The lattice parameter b of Al3GaB2N6 (Cm) as a function of share of Al replaced by Sc

For Al3GaB2N6 (Cm), which share of Al replaced by Sc brings the lattice parameter b to 3.0684 Å, give or take 0.0200 Å? We find out by running PBE in the unnamed code. Only the settings 0, 33.3, 66.7 and 100 % can actually be computed here.

We start at 100 % and get 3.1815 Å. We started at the edge of the range and landed too high. From here the search can only go one way, so we try 33.3 %. This gives 3.0353 Å.

With the target enclosed by 33.3 % and 100 %, we pick 66.7 % from between them and get 3.1220 Å. No setting works here. The settings 33.3 % and 66.7 % are neighbours, and the target 3.0684 Å falls between their results without either being close enough. The best we can do is 33.3 %, at 3.0353 Å. Interpolating linearly, the target would be hit at about 46 %.